### TaBi2SbO10 (P4mm): choice of pressure for a target volume per atom

For TaBi2SbO10 (P4mm), the pressure is varied until the volume per atom comes within 0.09 Å³ of 20.16 Å³. All runs use PET-OMat-S in UPET 0.3.1. No setting other than 0, 1.5, 3 and 4.5 GPa is open for a run.

The first run, at 1.5 GPa, gives 20.77 Å³. A value that is too high calls for a change of setting. It is known that pressure lowers the volume per atom. This points to 4.5 GPa. With 4.5 GPa, the value is 19.65 Å³.

By a straight line through the last two results, the target lies at about 3.1 GPa. 3 GPa is the nearest setting that can be used. It gives 20.20 Å³. The result meets the target within the tolerance. No further runs are needed.